The question is which of 12 crystals that contain mercury has a minimum direct gap within 0.04 eV of 0.34 eV. HSE06 calculations in VASP 6.6.1 are done for one candidate at a time. Before the calculations, the structures were relaxed using PBE.

The following table gives the known mean atomic mass of every candidate.

| candidate | mean atomic mass (u) |
|---|---|
| CdHgS2 (P-4m2) | 94.3 |
| Li2HgI4 (P-42m) | 103.2 |
| HgS (zinc blende) | 116.3 |
| HgCdTe2 (P3m1) | 142.1 |
| ZnCdHgTe3 (P3m1) | 126.9 |
| Cd4Hg2Te5S (P3m1) | 126.7 |
| ZnCdHgSe3 (P3m1) | 102.5 |
| ZnCd3Hg2Se5S (P3m1) | 102.6 |
| HgCdTe2 (R3m) | 142.1 |
| HgPb2TeO6 (Fm-3m) | 83.9 |
| HgZnTe2 (P3m1) | 130.3 |
| Be2Cd2HgSe5 (P3m1) | 83.8 |

Earlier results for crystals that contain mercury show that those with a higher mean atomic mass mostly have a smaller minimum direct gap. This was used to guide the choice.

For the first candidate, Cd4Hg2Te5S, the result is 0.26 eV. The value is below the target, and HgS, with a lower mean atomic mass of 116.3 u, is tried next. It gives 0.32 eV. With this result the search is complete: this crystal is the one required.